**The density of Al4C3 (R-3m) as a function of pressure**

In this example, runs with PBEsol in Quantum ESPRESSO are made at different settings of pressure until the density of Al4C3 (R-3m) lies within 0.01 g/cm³ of 3.23 g/cm³. The admissible settings are 0, 4, 8, 12 and 16 GPa, and no values between them are computed.

We begin at 0 GPa, which yields 2.98 g/cm³. So far the value is too low. It is known that pressure raises the density. The search therefore moves to 8 GPa, with the result 3.11 g/cm³.

A straight line through the last two points puts the target near 15.4 GPa. We run at 16 GPa, the nearest available setting, and obtain 3.23 g/cm³. The result lies within the tolerance of the target value, and the search stops after three runs.